The goal is a mean nearest-neighbour distance of 2.239 Å, within 0.002 Å, for Hf7CN6 (R-3m). The setting to adjust is the biaxial strain in the (0001) plane, and each run uses r2SCAN in VASP 6.6.1. The settings that can be run are -2, -1, 0, +1 and +2 %, and nothing in between.

We start at 0 % and obtain 2.256 Å. So far the result is too high, and it is known that stretching a crystal usually moves its atoms apart. The search therefore continues with -1 % and obtains 2.247 Å. Taking a straight line through the last two points, the target falls at about -1.9 %. Running at the nearest setting, -2 %, gives 2.239 Å. The target of 2.239 Å is now met within the tolerance, and the search is complete.